### Screening crystals with the Heusler structure for a target transverse speed of sound

The task is to identify which of 12 crystals with the Heusler structure has a transverse speed of sound of 2.988 km/s, within 0.060 km/s. The transverse speed of sound is calculated with PBEsol in the unnamed code, one candidate at a time. Known values of the mean atomic mass are listed for each candidate in the table below.

| candidate | mean atomic mass (u) |
|---|---|
| TaNbW2 | 160.4 |
| LiIr2Si | 104.9 |
| TaAlFe2 | 79.9 |
| CoRu2Sn | 94.9 |
| TaCuRu2 | 111.7 |
| Ti2PtMo | 96.7 |
| MnGaCo2 | 60.6 |
| MnCo2Sb | 73.6 |
| ErYCu2 | 95.8 |
| AlFeCo2 | 50.2 |
| ZrAlCu2 | 61.3 |
| LiTa2Mo | 116.2 |

For crystals with the Heusler structure, earlier results indicate that the transverse speed of sound is mostly lower where the mean atomic mass is higher. This trend is used to choose the next candidate.

For TaCuRu2, the first candidate, the transverse speed of sound comes out as 2.458 km/s. The value is below the target. A lower mean atomic mass is therefore sought, and TaAlFe2 (79.9 u) is calculated next, giving 3.741 km/s. A linear estimate from the two latest results gives a mean atomic mass of approximately 98.6 u. Of the candidates not yet calculated, Ti2PtMo lies nearest at 96.7 u, and it yields 2.997 km/s. Accordingly, this is the crystal sought, and the search is concluded.